# Finding a prescribed minimum direct gap within crystals of three elements

Which of 8 crystals of three elements has a minimum direct gap of 2.80 eV, to within 0.09 eV? To answer this, the minimum direct gap is calculated for one candidate at a time, with RPBE in GPAW. The calculations use structures that had previously been relaxed with PBE. The mean atomic mass is already known for every candidate and is listed in the table below.

| candidate | structure | mean atomic mass (u) |
|---|---|---|
| Si2GeO6 | C2 | 24.98 |
| SnPbO3 | Amm2 | 74.78 |
| YTaO4 | C2/c | 55.64 |
| PbTiO3 | P4mm | 60.61 |
| Si3SnO8 | C2 | 27.58 |
| Mg2SiO4 | I4/mmm | 20.10 |
| Al3GaS6 | R3 | 34.30 |
| Sc3InO6 | R3 | 34.57 |

The choice is guided by earlier results for crystals of three elements, in which those with a higher mean atomic mass mostly have a smaller minimum direct gap.

Starting with YTaO4, we obtain a minimum direct gap of 4.24 eV. That is too high, so the next candidate is a crystal with a higher mean atomic mass: SnPbO3, whose mean atomic mass is 74.78 u. It gives 1.92 eV. Since the value falls short of the target, the next candidate should have a lower mean atomic mass. This is PbTiO3, at 60.61 u, which yields 2.94 eV. The search ends here without a match. Judging by the results so far and the rule that guided the search, the crystal sought should have a mean atomic mass between 60.61 u and 74.78 u, yet none of the candidates still untried falls in that range. The closest result was that of PbTiO3, at 2.94 eV.